Using PBE in GPAW 26.7.0, we look for the share of Na replaced by Ag that brings the longitudinal speed of sound of NaLiS (half-Heusler) to 4.149 km/s, within 0.060 km/s. We can run calculations at 0, 25, 50, 75 and 100 % and at no other settings.

The search begins with a run at 0 %, giving 5.431 km/s.

The first run used the setting at one end of the range, and its value came out too high. That leaves only the settings on one side, so 50 % is tried next. It gives 4.522 km/s.

A linear estimate from the last two runs gives about 71 %. The nearest setting we can use is 75 %, and it yields 4.321 km/s.

A straight line through the last two runs reaches the target at about 96 %. The nearest available setting is 100 %, which gives 4.181 km/s.

This meets the target of 4.149 km/s within the tolerance, so no further runs are needed.

Summary of runs, earliest first:

| share replaced (%) | longitudinal speed of sound (km/s) |
|---|---|
| 0 | 5.431 |
| 50 | 4.522 |
| 75 | 4.321 |
| 100 | 4.181 |